The task is to set the strain along [100] under uniaxial stress so that the band gap of YNbO4 (C2/c) is 3.49 eV, give or take 0.01 eV. We use PBEsol calculations in Quantum ESPRESSO. The runs are limited to -2.4, -1.6, -0.8 and 0 %.

At -0.8 %, the first run gives 3.52 eV. That is too high. To find out which way to go, we make a second run at -2.4 %. The result is 3.45 eV. Fitting a straight line to the last two runs, we expect the target at about -1.49 %. We run at -1.6 %, as close as we can get. The result is 3.49 eV. This is within the tolerance of the target, so the search ends.